## Search over thickness of a film with (11-20) faces for a target electron affinity of BaCaF4 (R-3m)

The electron affinity of BaCaF4 (R-3m) should reach 0.49 eV within 0.01 eV. The thickness of a film with (11-20) faces is varied to find the point. Method: PBE0@PBE, program: GPAW 26.7.0. The input structures had been relaxed with PBEsol first. Calculations can be done for 4.1, 6.2, 8.3 and 10.3 Å and for no other settings.

First setting 4.1 Å. The value comes out as 0.59 eV. Run one was at an extreme setting. The value was above the target. Only one direction is left to search. 6.2 Å was tried next. Result: 0.49 eV. The value is within the tolerance. The target was 0.49 eV. Runs made: two runs.